Using the unnamed code with PBEsol, we calculate the ionisation energy of 9 films that contain lanthanum, one at a time, looking for a value of 5.0 eV within 0.1 eV.

From previous calculations we already know the band gap of each candidate. These values are collected in the following table.

<table>
<tr><th>candidate</th><th>crystal structure</th><th>film</th><th>band gap (eV)</th></tr>
<tr><td>Ba2LaTaO6(010)</td><td>C2/m</td><td>6.0 Å</td><td>2.322</td></tr>
<tr><td>LaGdO3(11-20)</td><td>–</td><td>7 Å, La at the surface</td><td>2.523</td></tr>
<tr><td>La2MgHfO6(11-20)</td><td>–</td><td>11 Å, O at the surface</td><td>3.838</td></tr>
<tr><td>LaNbO4(110)</td><td>C2/c</td><td>9.8 Å</td><td>3.544</td></tr>
<tr><td>LaH3(110)</td><td>Fm-3m</td><td>11.7 Å</td><td>0.602</td></tr>
<tr><td>LaAlO3(11-20)</td><td>R-3c</td><td>10.7 Å</td><td>3.737</td></tr>
<tr><td>La2ScInO6(010)</td><td>P2_1/c</td><td>8.8 Å</td><td>2.800</td></tr>
<tr><td>La2MgHfSO5(11-20)</td><td>–</td><td>11 Å, S at the surface</td><td>3.051</td></tr>
<tr><td>La2O3(11-20)</td><td>P-3m1</td><td>3.9 Å</td><td>2.775</td></tr>
</table>

Previous work on films that contain lanthanum shows that a larger band gap mostly comes with a higher ionisation energy, which gives us a sensible order in which to try the candidates.

First, La2O3(11-20) is calculated, giving an ionisation energy of 4.1 eV. Too low. A larger band gap should help, so LaNbO4(110) is next, with a band gap of 3.544 eV. It gives 5.0 eV. The result for LaNbO4(110), 5.0 eV, is close enough to 5.0 eV, and the search ends after two runs.